Finding the strain along [110] under uniaxial stress that gives B2TeS2 (I4_1md) the right band gap

Calculations with PBE in ABINIT are used to track down the strain along [110] under uniaxial stress at which the band gap of B2TeS2 (I4_1md) comes to 1.707 eV, allowing a margin of 0.010 eV. Runs are available at -3.6, -2.4, -1.2 and 0 % and at no other settings.

To begin with, a run at 0 % gives 1.794 eV. The search began at the edge of the range, where the result turned out too high. That narrowed the options to settings on one side only, and the following run, with -2.4 %, gives 1.703 eV. This result is close enough to the target of 1.707 eV, and the search stops. Between the runs, the value would hit exactly 1.707 eV at about -2.29 %.